# Adjustment of pressure to reach a set maximum zone-centre phonon frequency without LO shift for AlSb (zinc blende)

The question was at which pressure the maximum zone-centre phonon frequency without LO shift of AlSb (zinc blende) would be 346 cm⁻¹, with a tolerance of 2 cm⁻¹. It was answered by runs with PBEsol in VASP. The available settings were limited to 0, 2, 4 and 6 GPa, and no runs were made at other values.

A first calculation at 0 GPa yielded 312 cm⁻¹. At the outermost setting, the first run had returned a value below the target. The search continued on the one remaining side with 2 GPa, which gave 324 cm⁻¹. The straight line through the two most recent results crossed the target near 5.7 GPa. At 6 GPa, the nearest available setting, the result was 346 cm⁻¹. This met the tolerance, and the search stopped after three runs.